Finding the pressure that gives ZrZnH6 (R-3m) a set density

Find, with PET-OMAD-S in UPET 0.3.1, the pressure that gives ZrZnH6 (R-3m) a density of 5.07 g/cm³ within 0.04 g/cm³. The available settings are 0, 5, 10 and 20 GPa, and no others.

Start at 20 GPa, which gives 5.95 g/cm³. Pressure raises the density. With the value too high, the search moves to 5 GPa, which gives 5.33 g/cm³.

A linear estimate puts the target at about -1.3 GPa, so 0 GPa is next and gives 5.09 g/cm³. This matches 5.07 g/cm³ within the tolerance. The search ends after three runs.